The question is at which pressure the lattice parameter a of AlRu (CsCl type) reaches 2.9630 Å, within 0.0020 Å. It is answered by r2SCAN calculations in GPAW. Runs can be performed at the following settings only: 0, 3, 6 and 12 GPa.

At 0 GPa, a value of 2.9877 Å is found in the first run. Because pressure usually shortens the lattice parameters, a value that is too high indicates on which side the next setting should lie. The setting 6 GPa was taken and yielded 2.9622 Å. Since the tolerance is satisfied, the search stops at this point, after two runs.